Problem: find the biaxial strain in the (0001) plane for which the volume per atom of In2AsN (P3m1) is 22.49 Å³, within 0.04 Å³. Method: calculations with PET-OMat-S, carried out in UPET. We are restricted to runs at -1.5, -0.75, 0, +0.75 and +1.5 %.

The search begins with a run at +1.5 %, which gives 22.69 Å³.
The value so far is too high. Since stretching a crystal usually gives it more volume, the next setting to try is 0 %, which gives 22.29 Å³.
From a straight line through the two latest points, the target should be near +0.75 %. At +0.75 %, the nearest possible setting, we get 22.48 Å³.
The search is therefore complete after three runs, with the result within the tolerance.